### Search over pressure for a target minimum direct gap in BaCaSeO (P4/mmm)

This search aimed to find the pressure that brings the minimum direct gap of BaCaSeO (P4/mmm) to 3.83 eV, within 0.01 eV. All runs used GLLB-SC in GPAW. All calculations started from structures that had been relaxed with PBE. Calculations could be set up at 0, 1.5, 3 and 4.5 GPa and at no other settings.

We started at 0 GPa, which gave 4.02 eV. After the first run at the end of the range gave too high a value, the only settings left were on one side of it. We ran 3 GPa next. The result was 3.83 eV. It lay within the tolerance, and the search stopped there.